**Searching crystals that contain tantalum for a target formation energy**

Which of the 9 crystals that contain tantalum reaches a formation energy of -0.589 eV/atom, within 0.050 eV/atom, follows from calculations with PBEsol in the unnamed code, run for one candidate at a time. Each candidate already has a calculated volume per atom from earlier work, listed here:

| candidate | volume per atom (Å³) |
|---|---|
| Ta2CN (Cm) | 10.93 |
| Hf2TaWN2 (P4mm) | 14.00 |
| ZrHfTa4Nb6N12 (Cm) | 10.61 |
| Ta2NbP3 (P-3m1) | 15.78 |
| TaNbGa2O8 (I-42d) | 12.17 |
| TaAu (P4/nmm) | 17.20 |
| TaNb2W (F-43m) | 16.96 |
| Ta2MoN3 (P-62m) | 11.02 |
| TaNbSi (P3m1) | 17.19 |

For crystals that contain tantalum, earlier results link a larger volume per atom to a higher formation energy in most cases. The choice of the next candidate follows this trend.

The first candidate is ZrHfTa4Nb6N12. Its formation energy is -1.382 eV/atom.

The value is too low, so Hf2TaWN2, with a larger volume per atom of 14.00 Å³, comes next and gives -0.551 eV/atom.

The crystal therefore fits the target, which ends the search.